Finding the biaxial strain in the (0001) plane that gives GeC (P3m1) a target maximum zone-centre phonon frequency without LO shift

This workflow searches for the biaxial strain in the (0001) plane that brings the maximum zone-centre phonon frequency without LO shift of GeC (P3m1) to 784 cm⁻¹ (tolerance 2 cm⁻¹). Each run is an r2SCAN calculation in the unnamed plane-wave code. No intermediate settings are available, as runs are limited to -4.5, -3, -1.5 and 0 %.

The first run, at -4.5 %, gives 829 cm⁻¹. The first run used a setting at the end of the available range, and its result was too high. Only settings on one side therefore remain, and the next to try is -3 %, which gives 812 cm⁻¹. The last two runs, joined by a straight line, point to about -0.5 %. Running at the nearest available setting, 0 %, gives 785 cm⁻¹. This meets the target of 784 cm⁻¹ within the tolerance, which concludes the search.